Dependence of the lattice parameter c of Ga3InSb4 (Amm2) on share of Sb replaced by As

Calculations with PBE in GPAW are used to find the share of Sb replaced by As at which Ga3InSb4 (Amm2) has a lattice parameter c of 11.9838 Å, within 0.0400 Å. The available settings are limited to 0, 25, 50, 75 and 100 %.

A value of 12.6252 Å results from the initial run at 0 %. The first run was made at one end of the available settings, and its value was too high. Only settings on one side remain, so 25 % was run next. It gave 12.4058 Å. The last two runs, joined by a straight line, point to about 73 %. The nearest setting that can be used is 75 %, where 11.9964 Å is found. The tolerance is met, and the search is concluded after three runs.